Of 11 crystals of space group I4/mmm, one was sought with a density of 2.6 g/cm³, within 0.3 g/cm³. The density was calculated candidate by candidate, using PBE in GPAW 26.7.0.

Known beforehand, the mean atomic mass of each candidate is listed below.

\begin{tabular}{lr}
\hline
candidate & mean atomic mass (u) \\
\hline
LaAl2Ga2 & 66.46 \\
MnCo2Ni & 57.87 \\
PdIr2 & 163.62 \\
LaNi2Ge2 & 80.31 \\
Na4AsI & 48.96 \\
LaC2 & 54.31 \\
Sr2CuI2Cl4 & 70.49 \\
Y2Al5In & 53.44 \\
CaGa2Si2 & 47.14 \\
YAu2Si2 & 107.80 \\
Na2Li4CdCl8 & 31.32 \\
\hline
\end{tabular}

Earlier results for crystals of space group I4/mmm showed that those with a higher mean atomic mass mostly had a higher density. This guided the choice of candidates.

The search began with Sr2CuI2Cl4. Result: 3.4 g/cm³. Too high, so a crystal with a lower mean atomic mass was taken next: LaAl2Ga2 (mean atomic mass 66.46 u). It gave 5.3 g/cm³. The run on LaAl2Ga2 did not follow the rule of thumb and took the result away from the target. Other factors besides the mean atomic mass were at work. The search went on. To bring the value down toward the target, a lower mean atomic mass was tried: CaGa2Si2, at 47.14 u, which gave 3.8 g/cm³. A linear estimate gave a mean atomic mass of about 31.68 u for the target. Among the remaining crystals, Na2Li4CdCl8 (31.32 u) came nearest. It gave 2.5 g/cm³. Its result lay within the tolerance, so this was the crystal looked for. The search ended after four runs.